### Which of the zirconium vacancies has the wanted defect formation energy?

Among 12 zirconium vacancies, we look for one with a defect formation energy of 8.7 eV, within 0.5 eV. The defect formation energy is calculated with PBE using Quantum ESPRESSO, for one candidate after another.

Each candidate's outward shift of the neighbours has been calculated before, and the values are summarised below.

```
candidate,crystal structure,defect,mean outward shift of neighbours (Å)
ZrHfC2,R-3m,"Zr vacancy, cell of 27 atoms",0.1
Zr3TiN4,Pm-3m,"Zr vacancy, cell of 31 atoms",0.0
ZrSO,P4/nmm,"Zr vacancy, cell of 23 atoms",0.2
ZrTi2O,Cmmm,"Zr vacancy (4-fold site), cell of 31 atoms",0.1
ZrW2,cubic Laves,"Zr vacancy, cell of 23 atoms",0.0
Zr2SiGeO8,I-4,"Zr vacancy (site 1 of 2), cell of 23 atoms",0.1
ZrAs,P6_3/mmc,"Zr vacancy, cell of 31 atoms",-0.1
Zr3HfO8,P1,"Zr vacancy (site 3 of 3), cell of 35 atoms",0.2
Zr3HfCN3,R3m,"Zr vacancy (site 2 of 3), cell of 31 atoms",0.1
Zr3TaC4,R-3m,"Zr vacancy (site 2 of 2), cell of 31 atoms",0.1
Zr2TiN3,P-3m1,"Zr vacancy, cell of 23 atoms",0.1
Ba2ZrO4,I4/mmm,"Zr vacancy, cell of 34 atoms",0.2
```

In earlier results for zirconium vacancies, the outward shift of the neighbours and the defect formation energy have mostly risen together, so that a larger outward shift of the neighbours usually means a higher defect formation energy. We follow this pattern when choosing the next candidate.

First we calculate the Zr vacancy in Ba2ZrO4 and obtain 15.3 eV. This is too high, so a crystal with a smaller outward shift of the neighbours comes next: the Zr vacancy in ZrHfC2, with 0.1 Å. It gives 9.0 eV. This matches the target within the tolerance, so this crystal is the one we were looking for.